This entry determines, by calculations with SevenNet-0 in SevenNet 0.13.0, the biaxial strain in the (001) plane that brings the maximum zone-centre phonon frequency without LO shift of WMo (CsCl type) to 109 cm⁻¹ within 1 cm⁻¹. Results can be obtained at -1, 0, +1 and +2 % and at no other setting.

A first run at 0 % gives 103 cm⁻¹. The result lies below the target. To learn which way to go, a second calculation is made at +1 %, giving 100 cm⁻¹.

The previous step led away from the target. Reversing direction, a run at -1 % yields 109 cm⁻¹. That result lies within the tolerance, and the search is complete.